# Which biaxial strain in the (001) plane gives Mg2P2O7 (C2/m) the wanted volume per atom

Here is how I found the biaxial strain in the (001) plane at which Mg2P2O7 (C2/m) has a volume per atom of 10.900 Å³, to within 0.020 Å³. All runs were done with MACE-MPA-0 in MACE. The settings open to us are -1.6, -0.8, 0, +0.8 and +1.6 %, and no other values can be run.

The first setting was 0 %, with a result of 10.998 Å³. The value so far was too high, and since stretching a crystal usually gives it more volume, the next setting had to lie on the side that corrects this. I chose -1.6 %, which gave 10.793 Å³.

Drawing a straight line through the last two results puts the target at roughly -0.76 %. The closest setting I could use was -0.8 %, and there the result was 10.896 Å³. Since this lies within the tolerance, the search was complete after three runs.